At which strain along [001] under uniaxial stress does the transverse strain of Zn2GeSnO6 (C2/m) come to -0.189 %, within 0.030 %? We answer this with PET-MAD-S 1.6 calculations in UPET. Runs are available at -2, -1, +1 and +2 % and at no other setting.

At +2 %, the first calculation yields -0.260 %. It is known that a crystal that is stretched in one direction usually shrinks across it. As the present result is too low, the search continues with +1 % and finds -0.130 %. Between +1 % and +2 %, two adjacent settings, the result passes through -0.189 %. Neither setting comes within the tolerance, and the search ends here. +1 % lies closest with -0.130 %. A straight line through both results meets the target at about +1.5 %.